The aim here is to find, among 9 crystals of space group Amm2, one with a net spin moment per atom of 1.80 μB to within 0.09 μB. Each candidate gets its own r2SCAN calculation in VASP, one after the other. Before these calculations, we relaxed all structures with PBEsol.

We already have the density of states near the Fermi level for all candidates from earlier work, as follows.

```
candidate,DOS within 0.2 eV of the Fermi level (states/eV per atom)
Fe6CoNi,0.60
NbMoO5,0.14
VMnAl2B2,0.28
ZrCo2SnH6,0.16
Fe6CoPd,0.41
TiNbAl3Co,0.55
TiAl3CoW,0.54
VWO5,0.21
AlFe3Ni3Sb,0.74
```

Among crystals of space group Amm2, a higher density of states near the Fermi level has mostly gone with a larger net spin moment per atom in earlier results, so that is our guide here.

We began with Fe6CoPd, whose net spin moment per atom comes out at 2.38 μB.

The result is above the target, so the next pick has a lower density of states near the Fermi level. That is VWO5, with 0.21 states/eV per atom, and it gives 0.13 μB.

Too low. Going to a higher density of states near the Fermi level, we tried VMnAl2B2 (0.28 states/eV per atom) and got 0.22 μB.

We are stopping the search at this point. Based on what we have computed and on the rule we followed, the wanted density of states near the Fermi level lies somewhere between 0.28 states/eV per atom and 0.41 states/eV per atom. None of the candidates still untried sits in that interval. For the record, Fe6CoPd's value of 2.38 μB was the closest we got.